The biaxial strain in the (110) plane is sought at which YTaCu2Si4 (P4mm) has a volume per atom of 15.670 Å³, with a tolerance of 0.030 Å³. Calculations with PBEsol in GPAW decide the question. Calculations are available only at the following settings: 0, +0.8, +1.6 and +2.4 %.

Starting at 0 %, the result is 15.502 Å³. The setting +1.6 % is chosen next, since the value so far is too low and stretching a crystal usually gives it more volume. The calculation at +1.6 % gives 15.864 Å³. Assuming a straight line through the last two results, the target lies near +0.74 %. The run is made at the closest available setting, +0.8 %, and gives 15.681 Å³. With this result the target of 15.670 Å³ is reached within the tolerance, and the search stops.